## Screening of crystals that contain oxygen for a target band gap

Which of 15 crystals that contain oxygen has a band gap of 5.74 eV, within 0.20 eV, is examined here with GLLB-SC in GPAW, the band gap being calculated for one candidate at a time. Prior to these calculations, the structures were relaxed with PBE+D3(BJ). The following table gives the mean atomic mass of every candidate, which is known in advance.

| candidate | structure | mean atomic mass (u) |
|---|---|---|
| ZrHfO4 | C2/m | 55.62 |
| Sb2IBrO2 | P4mm | 80.39 |
| ZrHfGe2O8 | Pmm2 | 45.25 |
| SnPbO2 | P4mm | 89.48 |
| ZrP2H2O6 | P-3m1 | 22.83 |
| SrH4O3 | Pmc2_1 | 17.46 |
| AlIO | Pmmn | 56.63 |
| MgZrO3 | P4mm | 32.71 |
| ZrHfSi2O8 | Amm2 | 37.82 |
| In2BrClO2 | Pmm2 | 62.83 |
| LiHO | P4/nmm | 7.98 |
| ZrPbBr2O2 | P4mm | 81.70 |
| Hg3B2O6 | R-3c | 65.40 |
| Li2TeO3 | C2/c | 31.58 |
| ZrMo2O8 | P-3m1 | 37.37 |

Earlier results indicate that, within crystals that contain oxygen, the band gap mostly falls as the mean atomic mass rises: those with a higher mean atomic mass have a smaller band gap. The search was directed on this basis.

The first crystal examined is In2BrClO2, and its band gap is 3.82 eV. To raise the result, a crystal with a lower mean atomic mass is selected: ZrHfSi2O8 (37.82 u). Its calculation yields 5.79 eV. This crystal is therefore the one that was sought, and the search was concluded after two runs.